Selection among crystals that contain zinc by isotopically pure lattice thermal conductivity at 300 K

Which of the 10 crystals that contain zinc has an isotopically pure lattice thermal conductivity at 300 K of 21.3 W/(m K), to within 0.7 W/(m K)? Calculations with PBEsol in the unnamed code answer this, taking one candidate at a time. For every candidate the mean atomic mass is available in advance:

| candidate | mean atomic mass (u) |
|---|---|
| MgZn5Te6 (Pmm2) | 93.1 |
| Zn3Hg3Se2S4 (P3m1) | 90.3 |
| Zn2GaCuS4 (I-42m) | 49.0 |
| Zn4S3O (P6_3mc) | 46.7 |
| ZnCd3Se4 (P3m1) | 89.8 |
| ZnCdO2 (P-4m2) | 52.4 |
| Zn2CdHgTe4 (R3m) | 119.3 |
| MgZnTe2 (Pmc2_1) | 86.2 |
| ZnCdO2 (Pmn2_1) | 52.4 |
| MgZn2Te3 (P3m1) | 89.6 |

Earlier results for crystals that contain zinc show that those with a higher mean atomic mass mostly have a lower isotopically pure lattice thermal conductivity at 300 K. This guides the choice of the next candidate.

Starting with ZnCdO2 (Pmn2_1), the calculated isotopically pure lattice thermal conductivity at 300 K is 9.3 W/(m K).

Too low. Next: Zn4S3O, with a lower mean atomic mass (46.7 u). Result: 21.7 W/(m K).

This crystal is the one sought, and the search ends after two runs.